For Nb (bcc), the biaxial strain in the (111) plane is sought at which the strain normal to the plane amounts to 1.91 %, with a tolerance of 0.40 %. Calculations with PBE in VASP serve to find it. The settings open to calculation are restricted to -2.4, -1.2, +1.2 and +2.4 %.

The starting point is +2.4 %, for which -3.83 % is found. Because the current result is too low and a crystal that is stretched in a plane usually gets thinner across it, the search proceeds to -1.2 %. The value found there is 2.07 %. The deviation from the target of 1.91 % is within the tolerance, so the search stops here, after two runs in all. The setting at which exactly 1.91 % would be reached is estimated by interpolation between the runs as about -1.10 %.